**Finding the biaxial strain in the (0001) plane at which ScMn2Sb2 (P-3m1) reaches a target density**

Target: a density of 6.286 g/cm³ for ScMn2Sb2 (P-3m1), within 0.010 g/cm³. Setting to vary: biaxial strain in the (0001) plane. Each value is calculated with PBEsol in GPAW. Only -2.4, -1.2, 0, +1.2 and +2.4 % can be used as settings.

The search begins at -2.4 %, where the value is 6.365 g/cm³. We try -1.2 % next, because the value is too high and stretching a crystal usually lowers its density. The run gives 6.342 g/cm³. The last two runs define a straight line. It meets the target at roughly +1.7 %. At +1.2 %, the nearest setting, we get 6.210 g/cm³. The linear estimate from the last two runs is about -0.2 %. We take 0 %, the closest available setting. The result is 6.283 g/cm³. Close enough. The search stops after four runs.